## Screening films with (100) faces for a target surface energy

The question was which of 12 films with (100) faces had a surface energy of 0.92 J/m², within 0.10 J/m². The surface energy was calculated for one candidate at a time with PET-OMat-S+D3(BJ) in UPET 0.3.1. Values of mean nearest-neighbour distance from earlier calculations were available for all candidates and are given below.

| candidate | crystal structure | film | mean nearest-neighbour distance (Å) |
|---|---|---|---|
| K5Sr2As3(100) | I4/mmm | 8.1 Å | 3.257 |
| Al5Sb2P3(100) | I-4m2 | 6.1 Å | 2.419 |
| Hg3Te2Se(100) | I-4m2 | 6.8 Å | 2.736 |
| Si2CN4(100) | Aea2 | 8.3 Å | 1.480 |
| Na3VO4(100) | I-42m | 7.5 Å | 1.914 |
| AlInP2(100) | P-4m2 | 10.0 Å | 2.420 |
| ZrO2(100) | P4_2/nmc | 7.1 Å | 2.025 |
| MgSiO3(100) | C2/m | 5.2 Å | 1.776 |
| Mg2SiSnN4(100) | I-4 | 7.1 Å | 1.859 |
| CoIrSi2(100) | P2_1 | 9.2 Å | 2.305 |
| Ga3SbAsP(100) | Imm2 | 10.1 Å | 2.446 |
| Zn4CdSe5(100) | I-4m2 | 4.0 Å | 2.414 |

In earlier results for films with (100) faces, those with a larger mean nearest-neighbour distance tended to have a lower surface energy. Candidates were chosen with this in mind.

1. First, Ga3SbAsP(100) was taken, giving a surface energy of 0.75 J/m².
2. The result was too low, so a crystal with a smaller mean nearest-neighbour distance was taken next: CoIrSi2(100), whose mean nearest-neighbour distance is 2.305 Å. It gave 2.82 J/m².
3. The straight line through the last two points reached the target at a mean nearest-neighbour distance near 2.434 Å. The next candidate was therefore AlInP2(100), whose mean nearest-neighbour distance is 2.420 Å. It gave 0.96 J/m².

This crystal matched the target of 0.92 J/m², and the search was ended after three runs.